# Tuning the lattice parameter c of Cs4Au6S5 (P31m) by pressure

We seek the pressure that brings the lattice parameter c of Cs4Au6S5 (P31m) to 5.03 Å. The tolerance is 0.02 Å. Calculations use r2SCAN in the unnamed code. Calculations are available only at 0, 0.5, 1 and 2 GPa.

At 0 GPa, the result is 5.37 Å. The value so far is too high. Since pressure usually shortens the lattice parameters, the next run uses 0.5 GPa. It gives 5.27 Å. The last two runs suggest, by a straight line, about 1.70 GPa. The closest setting we can use is 2 GPa. It yields 5.02 Å. The target is reached within the tolerance. In total, three runs were made.